We want to find the biaxial strain in the (001) plane at which PbTiO3 (Amm2) has a band gap of 4.045 eV, give or take 0.010 eV. To find it, we run PBE0 calculations in VASP 6.6.1. All calculations start from crystal structures relaxed with PBE. The available settings are limited to -2, -1, 0, +1 and +2 %.

Starting at 0 %, the result is 4.094 eV. That is too high, and a single run doesn't tell us which way to go, so a second run is made at −1 %. It gives 4.050 eV. The result is close enough to the target, so we are done after two runs.